Which of these 11 crystals that contain lanthanum has a Young's modulus of 57 GPa, within 5 GPa? To find out, I calculate the Young's modulus for one candidate at a time with SevenNet-l3i5 in SevenNet 0.13.0.

For reference, these are the volumes per atom of the candidates, known from earlier calculations:

```
candidate,structure,volume per atom (Å³)
KLaHf2Se6,P4/mmm,28.18
LaInAu2O4,C2/m,17.72
LaTaN2F2,Cmc2_1,15.05
Ba3LaSi8,Cmmm,24.36
La4B2NO4,Cm,14.56
LaYSi2O7,C2/m,14.12
NaLaZr2O6,P4/mmm,14.38
La2TiPbO6,R-3,15.46
La4Se3SO2,Pmc2_1,25.36
LaHo3N4,Pm-3m,15.62
LaLuAl2O6,P2_1/c,12.96
```

Among crystals that contain lanthanum, a larger volume per atom has mostly gone with a lower Young's modulus in earlier results. That helped decide which candidate to try.

I started with La4B2NO4, which gave 122 GPa.

Too high, so the search moved to a larger volume per atom. The next candidate, LaInAu2O4 with 17.72 Å³, gave 60 GPa.

Since that is close enough to 57 GPa, this crystal is the one the search was meant to find, and the search ends after two runs.